Which biaxial strain in the (0001) plane gives LuScO3 (P3m1) a band gap of 3.406 eV, within 0.004 eV? Runs with PBE in SIESTA are used to find it. Runs are available only at 0, +1.2, +2.4 and +3.6 %.

The search starts at +1.2 %. The result is 3.461 eV. The result is too high. To learn the direction, a second run is made at +2.4 %. It gives 3.434 eV. A linear estimate from the last two runs puts the target near +3.6 %. The closest setting is +3.6 %, which gives 3.407 eV. This value lies close enough to the target of 3.406 eV. The search is complete.